At which biaxial strain in the (001) plane does BaO2 (I4/mmm) have a mean nearest-neighbour distance of 1.884 Å, within 0.001 Å? We answer this question with PBEsol calculations in GPAW. For this question, the available settings are -2.4, -1.2, 0, +1.2 and +2.4 %, and we cannot compute any values in between.

We begin with a run at 0 %, which gives 1.869 Å.

This is too low, and one run does not show which way to move, so we make a second run at -2.4 %. It gives 1.884 Å. Since the value is within the tolerance, the search ends.